We want the strain along [11-20] under uniaxial stress at which the volume per atom of CoIrRu (P3m1) reaches 12.88 Å³, within 0.01 Å³. PBEsol calculations in the unnamed code answer this. We restrict the search to the settings we can compute, which are -1, 0, +1 and +2 %.

At +1 % the calculation gives 12.82 Å³. Physics points the way here: stretching a crystal usually gives it more volume. With the value too low, we pick +2 %. The result is 12.88 Å³. The result is within the tolerance, so no further run is needed.